### Finding the pressure that gives V2TeI2O (P4mm) a set volume per atom

The question is which pressure brings the volume per atom of V2TeI2O (P4mm) to 22.81 Å³, within 0.10 Å³. Each run uses r2SCAN+rVV10 in VASP 6.6.1. Runs can be made at 0, 2, 4 and 8 GPa and at no other settings.

The search starts at 2 GPa and gets 21.71 Å³. The value so far is too low. Since pressure lowers the volume per atom, the next run uses 0 GPa, which gives 22.86 Å³. That meets the target of 22.81 Å³ within tolerance. The search stops here, after two runs.